**Required biaxial strain in the (11-20) plane for a target strain normal to the plane in HgS (P3_221)**

For HgS (P3_221), which biaxial strain in the (11-20) plane gives a strain normal to the plane of -0.824 % within 0.100 %? Calculations with rev-vdW-DF2 in Quantum ESPRESSO answer this. The run grid is fixed at -1.5, -0.75, +0.75 and +1.5 %. Points between these settings cannot be run.

At +0.75 %, the first calculation gives -0.461 %. Current result: too high. From physics, a crystal that is stretched in a plane usually gets thinner across it. So the search moves to +1.5 %. Result: -0.891 %.

This is within the tolerance. The search ends after two runs. An exact -0.824 % would fall near +1.383 %, interpolated between runs.